**Choosing pressure to set the minimum direct gap of ZnSe (wurtzite)**

I search for the pressure that brings the minimum direct gap of ZnSe (wurtzite) to 3.11 eV ± 0.01 eV, calculating with mBJ in VASP. Before these calculations, all structures were relaxed with PBEsol. Available settings: 0, 1, 2, 3 and 4 GPa. Calculations at other settings are not possible.

The first run, at 0 GPa, gives 2.92 eV.

My first run used the setting at one end of the range, and its result came out too low. That leaves only settings on one side, so I ran 1 GPa next, which gives 2.97 eV.

From a straight line through the last two points, the target lies at roughly 3.8 GPa. I use 4 GPa and get 3.11 eV.

This meets the target within the tolerance, which ends the search after three runs.